A target band gap among crystals of three elements

Among 11 crystals of three elements, we looked for one with a band gap of 1.88 eV, allowing 0.20 eV, and evaluated the candidates one by one with PW91 in FLEUR. The geometries used here come from earlier relaxations with PBEsol.

The table gives the known mean atomic mass of every candidate.

| candidate | structure | mean atomic mass (u) |
|---|---|---|
| LaYO3 | P-3m1 | 55.2 |
| Na4ICl3 | Pm-3m | 40.7 |
| LiNbO3 | cubic perovskite | 29.6 |
| HfTiO4 | P4/mmm | 48.4 |
| Ga3As2P | Imm2 | 65.0 |
| BaSrHg10 | P6/mmm | 185.9 |
| MgHgSe2 | P3m1 | 95.7 |
| ZrW5N6 | C2/m | 91.2 |
| CaHCl | P6_3/mmc | 25.5 |
| Na2MgSn | P6_3/mmc | 47.2 |
| Li2Ag3Au3 | P-6m2 | 116.0 |

Earlier results for crystals of three elements show that those with a higher mean atomic mass mostly have a smaller band gap, which guides the choice among these candidates.

Starting with CaHCl, we obtain 3.58 eV. Since the result is too high, we chose Ga3As2P, whose mean atomic mass is higher at 65.0 u, and obtained 0.86 eV. Joining the last two results by a straight line suggests a mean atomic mass of roughly 50.2 u. The closest remaining candidate is HfTiO4, at 48.4 u, which yields 1.41 eV. A linear estimate from the last two results points to a mean atomic mass of about 34.2 u. Among those left, LiNbO3 (29.6 u) is closest, with a result of 1.75 eV. This lies within the tolerance around the target of 1.88 eV, so this crystal is the one sought, found after four runs.